Search over thickness of a film with (100) faces for a target mean nearest-neighbour distance of ZnCu2 (C2/m)

To find out which thickness of a film with (100) faces brought the mean nearest-neighbour distance of ZnCu2 (C2/m) to 2.523 Å (within 0.003 Å), I did a series of calculations in GPAW 26.7.0 with PBE. I was limited to runs at 3.9, 7.9, 11.8 and 15.7 Å, so no intermediate settings were tried.

My first run was at 11.8 Å. It gave 2.548 Å.

The value was above the target, but a single run gave no direction, so I tried 15.7 Å as well. That gave 2.556 Å.

The result moved the wrong way, so the next setting was 7.9 Å, on the opposite side. It gave 2.522 Å.

That was within the tolerance of the target, so the search stopped there.